**Search over share of S replaced by Se for a chosen volume per atom of CuAg2C3S3N3 (Cm)**

This search looks for the share of S replaced by Se at which the volume per atom of CuAg2C3S3N3 (Cm) hits 21.0 Å³ to within 0.2 Å³, using PBEsol as implemented in the unnamed code. Only 0, 33.3, 66.7 and 100 % are available as settings for a run.

Our first setting is 100 %. It gives 22.5 Å³. Because the first run already used an extreme setting and its value was too high, the search can only move in one direction. We tried 33.3 % next, which gives 20.7 Å³. Since the results at 33.3 % and 100 % bracket the target, we pick 66.7 %, which lies between them, and get 21.5 Å³. We stop here with no setting that works. The results for 33.3 % and 66.7 % lie on either side of 21.0 Å³, and these two settings are next to each other, so there is nothing in between to try. Neither is within the tolerance. The closest is 33.3 %, giving 20.7 Å³, and a straight line between the two results crosses the target at about 46 %.

The table below collects every run mentioned so far, kept in the order it was carried out.

```
share replaced (%)	volume per atom (Å³)
100	22.5
33.3	20.7
66.7	21.5
```